We want to find the share of F replaced by O at which CsCdF3 (cubic perovskite) has a gap between filled and empty levels of 2.287 eV, within 0.200 eV. The runs are done with HSEsol, using VASP 6.6.1. For the structures themselves we relied on a previous relaxation with PBEsol. The calculations are limited to a fixed set of settings, namely 0, 4.17, 8.33 and 16.67 %, and no values in between are available.

The first calculation is done at 16.67 %. It gives 1.277 eV. The first run used a setting at one end of the available range, and its value came out too low. Only settings on one side remain, so the next run uses 4.17 %. It gives 2.877 eV. A straight line through the last two runs reaches the target at about 8.8 %. The nearest available setting is 8.33 %, and it gives 2.324 eV. With this the target of 2.287 eV is reached within the tolerance, and the search ends after three runs.